Finding the thickness of a hydrogen-capped film with (110) faces at which SiGe (zinc blende) reaches a target electron affinity

For SiGe (zinc blende), the aim is to find the thickness of a hydrogen-capped film with (110) faces at which the electron affinity comes to 3.66 eV, within 0.04 eV, using PBE calculations in VASP 6.6.1. Only the settings 4, 9.9, 15.9 and 21.8 Å were available for the runs.

At 9.9 Å, the first run yields 3.43 eV. Since the value is too low and one run alone cannot show the direction, a second run follows at 4 Å, giving 2.88 eV. Since the last step moved away from the target, the search turns to 15.9 Å on the other side, giving 3.55 eV. The direction was right but the step too small, so the run continues further at 21.8 Å, which yields 3.64 eV. Since this result is close enough to the target of 3.66 eV, the search ends.